At which strain along [001] under uniaxial stress does the Young's modulus of PbTiO3 (P4mm) reach 102 GPa, within 2 GPa? We answer this with PBEsol calculations in Quantum ESPRESSO 7.5. Only -1.5, -0.75, 0, +0.75 and +1.5 % are available as settings for the runs.

We start at 0 % and get 124 GPa. Since the value is too high and one point gives no direction, we add a run at +1.5 %, which yields 103 GPa. We reach the target with +1.5 %, which gives 103 GPa.